# Setting the minimum direct gap of Si (diamond) through the choice of thickness of a hydrogen-capped film with (001) faces

Target: a minimum direct gap of 1.159 eV for Si (diamond), give or take 0.090 eV. The setting to find is the thickness of a hydrogen-capped film with (001) faces. Calculations are done with PBEsol in VASP. The available settings are 4.1, 9.5, 14.9 and 20.4 Å. There are no runs at any other setting.

First run, at 20.4 Å: 0.703 eV.

We started at one end of the settings and landed too low. So the search continues on the only side left, with 9.5 Å, giving 1.171 eV. That is close enough to 1.159 eV, within the tolerance, so the search ends after two runs.